**Matching a desired longitudinal speed of sound within a set of crystals that contain molybdenum**

The question here is which of 13 crystals that contain molybdenum has a longitudinal speed of sound of 9.0 km/s, to within 0.2 km/s. I calculated the longitudinal speed of sound of the candidates one after another with PET-OMat-S, using UPET.

For all candidates the mean atomic mass is available beforehand. I list it in the following table.

| candidate | mean atomic mass (u) |
|---|---|
| AlMoN2 (P-3m1) | 37.74 |
| TiV3Mo8 (P-4m2) | 80.69 |
| TiMo3 (Pm-3n) | 83.93 |
| ScMoC2 (P6_3/mmc) | 41.23 |
| W2MoSi4Ge2 (C2) | 80.14 |
| Ti3Ni2Mo (P4/mmm) | 59.49 |
| TiRu2Mo (P4/mmm) | 86.49 |
| WMoB (P3m1) | 96.87 |
| VMoN2 (P312) | 43.73 |
| TaNbNiMo3 (Cmm2) | 103.40 |
| Hf3Ga3Mo2 (P6_3/mcm) | 117.07 |
| TiTaAlMo (F-43m) | 87.94 |
| ZrMo2CN2 (P3m1) | 53.86 |

For crystals that contain molybdenum, previous results indicate that the longitudinal speed of sound is mostly lower when the mean atomic mass is higher. This guided my selection. I started the search with TiRu2Mo, whose longitudinal speed of sound came out as 6.2 km/s. Since the result is below the target, the next candidate was AlMoN2, with a lower mean atomic mass of 37.74 u. This gave 9.1 km/s. The crystal thus meets the criterion, and the search was complete after two runs.